The aim here is to find which of 9 yttrium-doped crystals has a substitution energy of 3.3 eV within 0.1 eV, calculating the substitution energy with PBE in VASP for one candidate at a time.

Previous calculations supply the change in volume per atom for all candidates, listed in the table that follows.

| candidate | crystal structure | defect | change in volume (%) |
|---|---|---|---|
| SrCa3Mg8 | P3m1 | Y-doped, cell of 36 atoms | -0.8 |
| Al2GaInN4 | P3m1 | Y-doped, cell of 32 atoms | 0.8 |
| Sc2GaIn3N6 | P4mm | Y-doped, cell of 48 atoms | 1.2 |
| ZrNbO4 | P-4m2 | Y-doped, cell of 24 atoms | 1.6 |
| HfNb3C4 | R-3m | Y-doped, cell of 32 atoms | 1.3 |
| SrAl4 | I4/mmm | Y-doped, cell of 25 atoms | -2.0 |
| Li6Hf2O7 | C2/c | Y-doped, cell of 30 atoms | 2.8 |
| ZrTiC2 | R-3m | Y-doped, cell of 28 atoms | 1.5 |
| ZrNi5 | F-43m | Y-doped, cell of 24 atoms | 1.7 |

Since earlier results for yttrium-doped crystals mostly pair a larger change in volume per atom with a higher substitution energy, candidates were chosen with this in mind. For Y-doped HfNb3C4, the first candidate, the calculated substitution energy is 1.6 eV. As the result falls short of the target, Y-doped Li6Hf2O7, with a larger change in volume per atom of 2.8 %, is calculated next and gives 3.4 eV. This is the crystal the search was looking for, so no further candidates were examined.